**Finding the pressure that gives Si5C3 (Pm) a desired lattice parameter a**

For Si5C3 (Pm), we searched for the pressure that brings the lattice parameter a to 4.950 Å, allowing a deviation of 0.006 Å, using r2SCAN as implemented in VASP. Runs are available at 0, 3, 6 and 12 GPa and at no other settings.

A first run at 0 GPa returns 4.992 Å. The value so far is too high. Since pressure usually shortens the lattice parameters, the next run moved to 3 GPa, which gave 4.963 Å.

Since the previous step had not gone far enough, we moved further in the same direction, to 12 GPa, which gives 4.879 Å. Between 3 GPa and 12 GPa the result passes the target. A run at 6 GPa, within that range, gives 4.932 Å. The target of 4.950 Å is bracketed by the results for 3 GPa and 6 GPa, adjacent settings, but both miss the tolerance. The best available choice is 3 GPa, giving 4.963 Å. Drawing a straight line between the two results, the target would be reached at about 4.3 GPa.